The question for TiC (rock salt) is this: at which biaxial strain in the (001) plane does its Drude plasma energy come to 3.643 eV, within 0.006 eV? Calculations with PBEsol in the unnamed plane-wave code will tell us. In answering this, we are restricted to the settings at which a run can be made, namely -1.6, -0.8, 0, +0.8 and +1.6 %.

The search opens with a run at 0 %, which gives 3.620 eV. We are below the target and need a second point to see which way to go. At +0.8 % the calculation gives 3.574 eV. The direction was wrong, so we move to the other side, to -0.8 %, and find 3.628 eV. By a linear estimate from the last two runs, the target should lie at about -1.24 %. The run at -1.6 %, the nearest setting available, gives 3.656 eV. The target of 3.643 eV falls between the results for -1.6 % and -0.8 %, two adjacent settings, and neither is close enough to count. We therefore report the closer one, -1.6 %, with 3.656 eV, and note that a linear estimate puts the target at about -1.23 %.